We look for a crystal among 13 crystals with the wurtzite structure with a minimum direct gap of 2.34 eV. A result within 0.20 eV counts. Each candidate is calculated on its own with LAK in VASP 6.6.1. The relaxation of the structures was done beforehand, with PBEsol. For each candidate, the mean atomic mass is known in advance. The values are listed here.

\begin{tabular}{lr}
\hline
candidate & mean atomic mass (u) \\
\hline
InAs & 94.87 \\
BeTe & 68.31 \\
SiC & 20.05 \\
AlP & 28.98 \\
ZnS & 48.72 \\
AlSb & 74.37 \\
SiGe & 50.36 \\
AlN & 20.49 \\
GaN & 41.87 \\
MgTe & 75.95 \\
ZnTe & 96.49 \\
ZnSe & 72.18 \\
MgO & 20.15 \\
\hline
\end{tabular}

Earlier results for crystals with the wurtzite structure show a trend. Those with a higher mean atomic mass mostly have a smaller minimum direct gap. I used this to choose the next candidate.

The search begins with SiC. Its minimum direct gap is 4.94 eV. The value is too high, so the next crystal needs a higher mean atomic mass. We try ZnSe (72.18 u) and get 2.47 eV. It meets the target within the tolerance. The search needed two runs to find this crystal.